## Choice of biaxial strain in the (001) plane for a target volume per atom in LaAlO3 (cubic perovskite)

We look for the biaxial strain in the (001) plane at which LaAlO3 (cubic perovskite) has a volume per atom of 11.29 Å³, within 0.02 Å³. The runs use PBE in GPAW. Runs can be carried out at -1, 0, +1 and +2 % and at no other setting.

The first run, at 0 %, gives 11.14 Å³. The last result is too low, and stretching a crystal usually gives it more volume. Accordingly, +1 % is tried next. It yields 11.29 Å³. This meets the target 11.29 Å³ within the tolerance. The search ends, having taken two runs.